### Determination of the pressure at which NbAl2 (I4/mmm) attains a target minimum optical phonon frequency

It was to be determined at which pressure the minimum optical phonon frequency of NbAl2 (I4/mmm) comes to 242 cm⁻¹ within 1 cm⁻¹. Calculations were performed with VASP 6.6.1 at the PBEsol level. The accessible settings are restricted to 0, 3, 6 and 9 GPa, and no runs are possible at any other value.

The search was started at 0 GPa. The result was 228 cm⁻¹. A value below the target was obtained in the first run, which used a setting at one end of the range. The search is therefore continued on the one remaining side, with 3 GPa. The result is 235 cm⁻¹. According to a straight line through the last two runs, the target lies at about 6.0 GPa. The closest setting available, 6 GPa, gave 242 cm⁻¹. The target of 242 cm⁻¹ is thus met within the tolerance, and the search is ended after three runs.

In the table below, each run described above is given in the order of execution.

| pressure (GPa) | min. optical phonon at Γ (cm⁻¹) |
|---|---|
| 0 | 228 |
| 3 | 235 |
| 6 | 242 |